# Reaching a chosen maximum zone-centre phonon frequency without LO shift in Si7Ge (Pm) by adjusting the strain along [001] under uniaxial stress

We determine the strain along [001] under uniaxial stress at which the maximum zone-centre phonon frequency without LO shift of Si7Ge (Pm) reaches 495.1 cm⁻¹ within 0.5 cm⁻¹, using PBEsol calculations in GPAW. Within this study, simulations are restricted to -2.4, -1.2, 0, +1.2 and +2.4 %.

We start at +2.4 % and obtain 492.7 cm⁻¹. An initial calculation at the limit of the range gave a value below the target. Only settings in one direction are therefore left, and +1.2 % follows with 495.0 cm⁻¹. Agreement with the target of 495.1 cm⁻¹ is within the tolerance, which concludes the search after two runs.